The question for MgAl2 (cubic Laves) is at which biaxial strain in the (001) plane its maximum zone-centre phonon frequency without LO shift reaches 431.7 cm⁻¹, within 1.0 cm⁻¹. We are answering it with PBEsol calculations in VASP. The available settings are -0.75, 0, +0.75 and +1.5 %, and nothing in between can be run.

Starting from 0 %, we get 439.8 cm⁻¹. Too high so far. To see which way the value moves, we ran a second point at +1.5 % and got 429.4 cm⁻¹. Between 0 % and +1.5 % the value crosses the target, so +0.75 % was next. It gives 435.1 cm⁻¹. We have run out of settings to try. +0.75 % and +1.5 % sit next to each other and their results straddle 431.7 cm⁻¹, but neither is close enough. The better of the two is +1.5 %, giving 429.4 cm⁻¹. A linear estimate places the target near +1.20 %.